The task is to find, among 13 films with (100) faces that contain phosphorus, one whose surface energy is 1.965 J/m² within 0.060 J/m². The surface energy comes from SevenNet-0 calculations in SevenNet, run for one candidate at a time. The mean nearest-neighbour distance of each candidate is already known from earlier calculations:

```
candidate       crystal structure    film  mean nearest-neighbour distance (Å)
CrP(100)                     Pnma  10.6 Å                                 2.29
Al4GaP5(100)                  I-4   4.4 Å                                 2.32
NaLaCd4P4(100)               P2/m  21.0 Å                                 2.68
GaAlP2(100)                 P-4m2   5.8 Å                                 2.34
WP(100)                      Pnma  11.5 Å                                 2.44
P3N5(100)                    Imm2   6.5 Å                                 1.63
In3AsPN(100)                 Imm2   6.0 Å                                 2.38
KMnP(100)                  P4/nmm   5.7 Å                                 2.55
In3SbAsP(100)                Imm2   6.6 Å                                 2.65
TaNbAsP(100)                 Imm2   6.7 Å                                 2.53
Ga5As4P(100)                 Imm2   6.0 Å                                 2.41
WP2(100)                   Cmc2_1   9.5 Å                                 2.29
LiFeP(100)                 P4/nmm   5.5 Å                                 2.31
```

For films with (100) faces that contain phosphorus, earlier results link a larger mean nearest-neighbour distance to a lower surface energy in most cases. This is used to pick the next candidate.

1. Starting with NaLaCd4P4(100), the calculated surface energy is 0.318 J/m².
2. Since the value falls short, a candidate with a smaller mean nearest-neighbour distance comes next. That is CrP(100) (2.29 Å), which gives 1.955 J/m².

That is within the tolerance, so this crystal is the one being looked for.